The task is to find the biaxial strain in the (0001) plane at which the band gap of GaBP2 (P3m1) reaches 0.390 eV, within 0.008 eV. Calculations with PBE+D3 in Quantum ESPRESSO answer it. The structures used here come from an earlier relaxation with PBEsol. Settings are fixed in advance. They are -0.5, 0, +0.5 and +1 %, and runs are possible at these only.

The first run is at 0 %. It gives 0.336 eV. The value is too low. With only one run, the right direction is unclear. The second run, at +0.5 %, gives 0.389 eV. The result meets the target of 0.390 eV within the tolerance. The search stops after two runs.